We search 14 crystals that contain manganese for a formation energy of -0.93 eV/atom, with a tolerance of 0.08 eV/atom, calculating one candidate at a time with PBEsol in Quantum ESPRESSO.

From previous calculations we already know the mean nearest-neighbour distance of each candidate. These values are collected in the following table.

```
candidate   structure  mean nearest-neighbour distance (Å)
MnCuP           P-62m                               2.2640
MnNi2Sb      P4_2/mmc                               2.5515
Na2TaMn3O8       R-3m                               2.0134
Mn2FeNi3         Pmmm                               2.4828
MnRh2O4        spinel                               2.0223
MnCoSb          I-4m2                               2.4936
MnCoAg2O4       P-3m1                               1.9679
MnNiRhGe        F-43m                               2.5456
Mn3NCl3         Pm-3m                               2.4117
MnBO3             R-3                               1.5062
MnAlSbS           R3m                               2.4249
MnPb2S3          C2/m                               2.7496
Mn2Sb          P4/nmm                               2.6435
MnFe2Co2         Fmm2                               2.4143
```

Previous work on crystals that contain manganese shows that a larger mean nearest-neighbour distance mostly comes with a higher formation energy, which gives us a sensible order in which to try the candidates.

1. For MnPb2S3, the first candidate, the calculated formation energy is -0.49 eV/atom.
2. This is too high, so the next candidate should have a smaller mean nearest-neighbour distance: MnNiRhGe, with 2.5456 Å. It gives -0.28 eV/atom.
3. Against expectation, the result for MnNiRhGe is further from the target. This shows that the mean nearest-neighbour distance alone does not determine the outcome. We continue the search. To bring the value down, we pick a crystal with a smaller mean nearest-neighbour distance: MnCuP, at 2.2640 Å. This gives -0.21 eV/atom.
4. Contrary to the rule of thumb, MnCuP takes us further from the target. Clearly the mean nearest-neighbour distance does not decide everything, but we carry on. Since the value is too high, we try MnCoAg2O4, whose mean nearest-neighbour distance is smaller at 1.9679 Å. The result is -1.00 eV/atom.

That matches the target of -0.93 eV/atom within the tolerance, and the search is complete after four runs.